# A crystal with a chosen maximum gap near the Fermi level among nitrogen-doped crystals that contain oxygen

This entry searches 10 nitrogen-doped crystals that contain oxygen for a maximum gap near the Fermi level of 0.9 eV within 0.1 eV, calculating one candidate at a time by r2SCAN in VASP.

For each candidate, the table gives its change in volume per atom from earlier calculations.

```
candidate   crystal structure                     defect  change in volume (%)
Cs3TaO8                 I-42m  N-doped, cell of 24 atoms                 0.819
ScInCu2O4               P-3m1  N-doped, cell of 32 atoms                 0.307
Na2MoO4                spinel  N-doped, cell of 28 atoms                 0.981
BaO                 rock salt  N-doped, cell of 32 atoms                 0.454
Mn2CrO4                  C2/c  N-doped, cell of 28 atoms                -0.976
Ba2SrSn3O9              P-3m1  N-doped, cell of 30 atoms                 0.766
Ca3PbO                  Pm-3m  N-doped, cell of 35 atoms                 0.472
Zr2HfTiO8                Cmmm  N-doped, cell of 24 atoms                 0.921
CsO                      Immm  N-doped, cell of 32 atoms                 0.768
HfTiO4                P-42_1m  N-doped, cell of 24 atoms                 1.119
```

Among nitrogen-doped crystals that contain oxygen, a larger change in volume per atom has mostly gone with a larger maximum gap near the Fermi level in earlier results. I let this guide which candidate to try.

1. N-doped Mn2CrO4 comes first and gives 0.6 eV.
2. Since the result lies below the target, I choose a candidate with a larger change in volume per atom. It is N-doped ScInCu2O4 (0.307 %), and the result is 0.8 eV.

With this result the crystal matches the target, and I stop.